## Searching crystals of space group R-3c for a crystal with a wanted band gap

This search covers 8 crystals of space group R-3c and targets a band gap of 0.99 eV within 0.10 eV. The band gap is calculated for each candidate in turn, with RPBE in GPAW 26.7.0. We list the known mean atomic mass for each candidate here.

| candidate | mean atomic mass (u) |
|---|---|
| In2O3 | 56 |
| CdCO3 | 34 |
| YAlO3 | 33 |
| Al2O3 | 20 |
| ScBO3 | 21 |
| ZnCO3 | 25 |
| CdSiO3 | 38 |
| Y2O3 | 45 |

We are guided by a trend from earlier results for crystals of space group R-3c: a higher mean atomic mass mostly comes with a smaller band gap.

Y2O3 comes first, and its band gap is 4.69 eV. The value is above the target. The next candidate should have a higher mean atomic mass. In2O3 has 56 u, and it gives 0.94 eV. The search ends here, since this crystal is the one that matches 0.99 eV.